The aim here is to find the pressure at which the lattice parameter a of AuSi4 (Ccce) reaches 5.5761 Å within 0.0060 Å, using PBEsol calculations in the unnamed code. Runs are available at 0, 2.5, 5 and 10 GPa and at no other settings, which means the setting in question can only be one of these.

The search begins at 2.5 GPa, where the result is 5.5590 Å. It is known that pressure usually shortens the lattice parameters. With the current value too low, this pointed the search toward 0 GPa, and the run there gave 5.5903 Å. The search ended without a setting inside the tolerance. Between the neighbouring settings 0 GPa and 2.5 GPa, the results bracket 5.5761 Å, yet both miss it by too much. The closest is 0 GPa with 5.5903 Å, while linear interpolation places the target near 1.1 GPa.